## Looking through crystals of space group Immm for a target value of effective hole mass

Question: which of 14 crystals of space group Immm has an effective hole mass of 1.48 mₑ, within 0.08 mₑ? The effective hole mass is calculated for one candidate at a time, with PBE in GPAW.

The table below gives the band gap of the candidates as found in earlier calculations.

| candidate | band gap (eV) |
|---|---|
| HfTi3O8 | 2.0 |
| TiSiSn2O8 | 1.7 |
| InPS3 | 1.5 |
| YIn2N3 | 0.3 |
| TiSi3O8 | 1.8 |
| Hf2GeSnO8 | 1.9 |
| Hf2SiSnO8 | 2.0 |
| Y2TaNbO8 | 2.3 |
| Zr3HfO8 | 3.6 |
| Pb3TeSe2 | 0.4 |
| Zr3GeO8 | 2.1 |
| ZrHf2Si4SnO16 | 2.1 |
| SiSn3O8 | 1.3 |
| HfSiSn2O8 | 1.9 |

Earlier results for crystals of space group Immm show that those with a larger band gap mostly have a larger effective hole mass. This guides the choice. Beginning with Pb3TeSe2 gives 0.12 mₑ. The result is below target. Next comes HfTi3O8, whose band gap is larger at 2.0 eV, and it gives 2.52 mₑ. A straight line through the last two results puts the target at a band gap of about 1.3 eV. Nearest among those left is SiSn3O8 (1.3 eV), which gives 1.45 mₑ. This is the crystal that was looked for, so the search stops here.